**Finding a given minimum direct gap among crystals that contain magnesium**

The target is a minimum direct gap of 2.53 eV, within 0.10 eV, among 10 crystals that contain magnesium. Each candidate's minimum direct gap is calculated in turn with AM05 in SIESTA 5.4.2.

The mean nearest-neighbour distance for each candidate, from earlier calculations:

```
candidate,mean nearest-neighbour distance (Å)
KMgAs (P6_3mc),2.88
MgPbTeSe (R3m),2.94
MgH2 (rutile),1.94
Mg4SiGeO8 (P3m1),1.82
CsMg4As2P (P4/mmm),2.80
Mg3ZnGe2O8 (R-3m),1.89
KMgAs (P4/nmm),2.97
Mg2Zn3S5 (R3m),2.37
MgCd3Te2Se2 (P3m1),2.71
MgZn3O4 (Amm2),1.95
```

The choice of candidates rests on earlier results for crystals that contain magnesium: those with a larger mean nearest-neighbour distance mostly have a smaller minimum direct gap. First candidate: KMgAs (P6_3mc), giving 0.46 eV. Below the target. MgH2 has a smaller mean nearest-neighbour distance, 1.94 Å, and gives 4.32 eV. A straight line through the last two results puts the target at a mean nearest-neighbour distance of about 2.38 Å. Of those left, Mg2Zn3S5 comes nearest (2.37 Å), and it gives 2.50 eV. This is the crystal I was looking for, so the search ends here.